The question here is which of 12 crystals of space group I-42m that contain nitrogen has a band gap of 3.0 eV, within 0.1 eV. We calculate the band gap for one candidate at a time with PBEsol in VASP.

From previous calculations, we already know the volume per atom of every candidate. They are listed below.

| candidate | volume per atom (Å³) |
|---|---|
| K2Li2HfTiN4 | 15.99 |
| Ga4AsPN2 | 15.87 |
| Al4AsPN2 | 15.17 |
| Al2GaInN4 | 11.80 |
| Al4CSN2 | 12.62 |
| ZnGa2GeN4 | 11.33 |
| GaAl3N4 | 10.70 |
| Ga4As2PN | 18.66 |
| CsKY2Cd2N4 | 23.06 |
| AlGaIn10N12 | 14.65 |
| In4AsPN2 | 20.57 |
| Al4As3N | 18.88 |

Among crystals of space group I-42m that contain nitrogen, a larger volume per atom has mostly gone together with a smaller band gap in earlier results, which helps guide the choice here. We start with Ga4AsPN2, which gives 0.0 eV. To bring the value up, we choose a crystal with a smaller volume per atom, namely GaAl3N4 (10.70 Å³). The result is 3.3 eV. A linear estimate based on the last two results lands at a volume per atom of about 11.17 Å³. The nearest remaining candidate, ZnGa2GeN4 (11.33 Å³), gives 1.7 eV. The search ends here. From the numbers so far and the rule guiding the search, the crystal we want needs a volume per atom somewhere between 10.70 Å³ and 11.33 Å³. None of the candidates still untested falls in that range, so we are stopping. The best we saw was GaAl3N4, with 3.3 eV.